To find the biaxial strain in the (0001) plane at which Sc2AlGaO6 (R3) has a volume per atom of 10.83 Å³, within 0.02 Å³, a series of SevenNet-l3i5 calculations was run in SevenNet. Only the settings -1.2, 0, +1.2 and +2.4 % were available for the runs.

At 0 %, the first calculation gives a value of 10.52 Å³. At this point the result is too low. It is known that stretching a crystal usually gives it more volume. This points the search toward +2.4 %, where the value is 10.82 Å³. The result lies within the tolerance, and the search is complete after two runs.